We wish to determine the biaxial strain in the (010) plane that brings the density of Cu2PbO2 (C2/c) to 8.00 g/cm³, to within 0.01 g/cm³. The calculations are made in SevenNet with SevenNet-0. The available settings are limited to -2.25, -1.5, -0.75 and 0 %, and the answer must be sought among these.

The first run, at 0 %, gives 7.85 g/cm³. The value so far is too low. We know that stretching a crystal usually lowers its density, so the next setting to try is -0.75 %. It gives 7.90 g/cm³.

Assuming a straight line through the two most recent points, we expect the target at about -2.25 %. The run at -2.25 %, the nearest available setting, gives 8.00 g/cm³. The result meets the target of 8.00 g/cm³ within the tolerance, and no further runs are needed.

Each run mentioned in this section appears in the table below, in chronological order.

| strain (%) | density (g/cm³) |
|---|---|
| 0 | 7.85 |
| -0.75 | 7.90 |
| -2.25 | 8.00 |